## Tuning the lattice parameter a of AlInAs2 (Cm) by changing the share of As replaced by P

In this example, the question is at which share of As replaced by P the lattice parameter a of AlInAs2 (Cm) reaches 21.459 Å, within 0.040 Å. To answer it, we run calculations with r2SCAN in VASP. Before you choose, check which settings are available. The calculations exist only for 0, 16.7, 50, 83.3 and 100 %.

At 83.3 %, the first run comes out at 20.961 Å. This value is below the target, and one point alone does not show the direction to move. A second run at 16.7 % gives 21.485 Å. We are now within the tolerance, which ends the search after two runs.